**Finding the thickness of a film with (11-20) faces that gives AlGa2As2P (P3m1) its target ionisation energy**

At which thickness of a film with (11-20) faces does the ionisation energy of AlGa2As2P (P3m1) hit 5.91 eV, within 0.02 eV? We find out by running HSE06@PBE calculations in GPAW 26.7.0. All structures used here come from an earlier relaxation with PBE. The settings available for runs are 4, 6, 8 and 10 Å, and only those.

Our first run is at 6 Å. It comes out at 5.68 eV. Too low so far. One run is not enough to know which way to go, so a second one at 10 Å follows, giving 5.60 eV.

That moved away from the target, so we switch to the other side and try 4 Å. Result: 5.91 eV. The search ends here, since this is within the tolerance. Total: three runs.